We search for the share of Zn replaced by Mg at which the refractive index of Zn2TeSe (I-42d) reaches 2.30 within 0.03, computing each run with r2SCAN in the unnamed plane-wave code. The setup permits runs at 0, 25, 50, 75 and 100 %. No intermediate or further settings enter the calculation.

At 50 %, the first calculation yields 2.40.
The result exceeds the target. We test 100 % to learn which way the value moves and get 2.16.
A straight line through the last two runs reaches the target at about 71 %. The nearest available setting is 75 %, and it gives 2.28.
The value falls within the tolerance. We stop the search.

All runs from this protocol appear below, in the order we carry them out.

| share replaced (%) | long-wavelength refractive index |
|---|---|
| 50 | 2.40 |
| 100 | 2.16 |
| 75 | 2.28 |